Using rev-vdW-DF2 in VASP, we searched for the biaxial strain in the (100) plane at which the density of GeSe (Pnma) equalled 5.550 g/cm³ within 0.020 g/cm³. Calculations were limited to the settings -2.4, -1.6, -0.8 and 0 %.

A first run was made at −0.8 %. It gave 5.442 g/cm³. At this stage the value was too low. It is known that stretching a crystal usually lowers its density. The search therefore continued with −2.4 %, and the result was 5.593 g/cm³. According to a straight line through the two latest points, the target lay near −1.94 %. A run at −1.6 %, as close to this as possible, gave 5.513 g/cm³. We found that the target of 5.550 g/cm³ fell between the results for −2.4 % and −1.6 %, which were adjacent settings. Neither was within the tolerance. The best available setting was therefore −1.6 %, with 5.513 g/cm³, and a straight line between the two results suggested about −1.97 %.